I searched for the biaxial strain in the (001) plane at which the calculated density of Rh (fcc) equals 12.35 g/cm³ within 0.02 g/cm³. All runs used MEAM in LAMMPS. Only a fixed set of settings could be run, namely -1.6, -0.8, 0, +0.8 and +1.6 %.

The first run, at 0 %, gave 12.46 g/cm³.

The last result was too high, and because stretching a crystal usually lowers its density, the following run used +0.8 %. It returned 12.35 g/cm³.

This is within the tolerance, so the search ended there after two runs.